Calculations with PET-OMAD-S in UPET are used to find at which pressure the mean nearest-neighbour distance of MgO (rock salt) equals 2.0968 Å, within 0.0010 Å. Calculations are available only at 0, 1.5, 3 and 6 GPa.

The first run, at 0 GPa, gives 2.1092 Å. So far the value is too high. It is known that pressure usually brings the atoms closer together, and this points to 3 GPa as the next setting. The calculation there gives 2.0968 Å. The target is reached within the tolerance, and the search finishes here.